### Which pressure gives the target mean nearest-neighbour distance for SrF2 (fluorite)

I wanted to find the pressure at which SrF2 (fluorite) had a mean nearest-neighbour distance of 2.50 Å, to within 0.01 Å, and ran SCAN calculations in GPAW to find it. The calculations could only be run at 0, 5, 10, 15 and 20 GPa.

The first run, at 5 GPa, gave 2.46 Å. Since pressure usually brings the atoms closer together and the current value was too low, the next run went to 0 GPa. That run gave 2.50 Å. The result was within the tolerance, which ended the search after two runs.